The task is to find which of 11 crystals of space group Cm has a density of states near the Fermi level of 0.126 states/eV per atom, within 0.010 states/eV per atom. The density of states near the Fermi level is calculated for one candidate at a time with WC in GPAW. The crystal structures had been relaxed with r2SCAN before these calculations. Candidates and their known mean atomic masses:

| candidate | mean atomic mass (u) |
|---|---|
| SiGe4C5 | 38 |
| TaNbN2 | 75 |
| Ni3SiSn3 | 80 |
| Au3SiSn3 | 139 |
| SiSn2C | 69 |
| WMoBiP3 | 97 |
| WMoAsP3 | 75 |
| W2Si3Ge | 87 |
| TaW2Si3 | 105 |
| TiW2Si3 | 83 |
| PtW2Si3 | 108 |

Among crystals of space group Cm, a higher mean atomic mass has mostly been found together with a higher density of states near the Fermi level in earlier results. This trend is used to select candidates.

First run: TaNbN2, with a density of states near the Fermi level of 0.270 states/eV per atom. Above target. Next is SiGe4C5, with a lower mean atomic mass (38 u). Result: 0.119 states/eV per atom. The crystal therefore matches the target, and no further candidates are needed.